The goal is to find the biaxial strain in the (0001) plane at which the minimum direct gap for GaIn3Se3S (P3m1) comes to 2.4 eV, within 0.1 eV. I ran B3LYP calculations in VASP 6.6.1 at several settings. For the geometries, I used structures that had already been relaxed with PBE+D3(BJ), a different method. We can only run at -4.5, -3, -1.5 and 0 %, which means the closest match among those is the best we can report.

The first setting tried is 0 %, which gives 1.6 eV. Since the first run used an extreme setting and its value was too low, the search can only move one way from there. The next run, with -1.5 %, gave 1.9 eV. Drawing a straight line through the last two results puts the target at roughly -4.0 %. The closest available setting, -4.5 %, gives 2.5 eV. Good enough, as it's inside the tolerance, and the search ends there.